# Progress on matching a set work function among films that contain sulfur

We have been working through 10 films that contain sulfur to find one with a work function of 5.76 eV, within 0.07 eV, by calculating the work function of each candidate in turn with PBE in the unnamed code.

The table below lists the mean nearest-neighbour distance of the candidates, taken from calculations carried out earlier.

| candidate | crystal structure | film | mean nearest-neighbour distance (Å) |
|---|---|---|---|
| Zr3Te2S(10-10) | R32 | 9.2 Å | 2.7112 |
| NaY2ScS4(010) | C2/m | 5.8 Å | 2.6253 |
| ZnCuS2(11-20) | P3m1 | 5.6 Å | 2.2323 |
| Ti3Se2S(001) | – | 9 Å, S at the surface | 2.5094 |
| CaMn5S6(100) | C2/m | 5.5 Å | 2.3528 |
| CoMo2S4(010) | C2/m | 8.0 Å | 2.2822 |
| TaPbS2(11-20) | P6_3/mmc | 6.8 Å | 2.5305 |
| La2NiS4(100) | I4/mmm | 4.7 Å | 2.5049 |
| NbPS(001) | Immm | 12.0 Å | 2.4655 |
| Ir5S2O8(100) | – | 11 Å, S at the surface | 2.0070 |

Since earlier work on films that contain sulfur found that a larger mean nearest-neighbour distance usually accompanies a smaller work function, the candidates were chosen with this in mind.

Our starting point was Zr3Te2S(10-10), for which the calculation gave 3.59 eV.

As that fell short of the target, ZnCuS2(11-20) followed, a crystal with a smaller mean nearest-neighbour distance (2.2323 Å), and it gave 5.78 eV.

The target of 5.76 eV is therefore met by ZnCuS2(11-20), with a value of 5.78 eV, and two runs were needed to find it.